**Searching crystals that contain silver for a given elastic constant C13**

Task: among 11 crystals that contain silver, identify one whose elastic constant C13 is 101.2 GPa to within 3.0 GPa. The elastic constant C13 is obtained with PET-OMAD-S calculations in UPET, one crystal at a time.

The following table lists the formation energy for each candidate, taken from earlier calculations.

```
candidate           formation energy (eV/atom)
CuAgPdSb (P3m1)                           0.11
CuAgSe (P4/nmm)                          −0.04
Al5Ag3 (P4/mmm)                          −0.02
AlGaAg2S4 (I-4)                          −0.64
LiAgSe (P4/mmm)                          −0.39
Li2AgAuSn2 (P-6m2)                       −0.36
CuAgHgSnS4 (I-4)                         −0.29
InAg3Au3Sn (P-6m2)                       −0.08
InCd2AgSe4 (I-42m)                       −0.46
ZrCuAgHgS4 (I-4)                         −0.62
NaAgTe (P4/nmm)                          −0.51
```

In earlier results for crystals that contain silver, the formation energy and elastic constant C13 mostly rise together, a higher formation energy going with a higher elastic constant C13. This shapes the choice. Starting with InAg3Au3Sn, the calculated elastic constant C13 is 94.8 GPa. The result is too low, so a crystal with a higher formation energy comes next: Al5Ag3, with a formation energy of −0.02 eV/atom. It gives 61.5 GPa. For Al5Ag3 the value moved the wrong way, so the formation energy is clearly not the only factor. The search carries on. Since the value falls short of the target, we choose a higher formation energy: CuAgPdSb (0.11 eV/atom), which gives 102.4 GPa. We have found the crystal matching 101.2 GPa, after three runs.